This memo sets out a search for the biaxial strain in the (0001) plane giving ZrNbCN (R3m) a mean nearest-neighbour distance of 2.2607 Å within 0.0020 Å, using PBE calculations in CP2K. Calculations can only be run at the following settings: -1, 0, +1 and +2 %.

We began at +1 %, which gives 2.2707 Å.

The result stands too high, and stretching a crystal usually moves its atoms apart. On that basis -1 % is chosen next and gives 2.2496 Å.

A straight line through the last two runs suggests +0.1 %. The nearest setting that can be used is 0 %, giving 2.2603 Å.

The value falls within tolerance, which concludes the search after three runs.